## Biaxial strain in the (001) plane required for a target minimum direct gap of Zr2HfTiO8 (P-42m)

Calculations with PBE in VASP determine the biaxial strain in the (001) plane at which the minimum direct gap of Zr2HfTiO8 (P-42m) comes to 3.314 eV, within 0.006 eV. Runs can be performed at -1.5, -0.75, 0, +0.75 and +1.5 % and at no other setting.

The search begins at 0 %, giving 3.367 eV. This is too high, and one run does not show which way to go, so a second run follows at +1.5 %. It gives 3.316 eV. This meets the target within the tolerance, and no further runs are needed.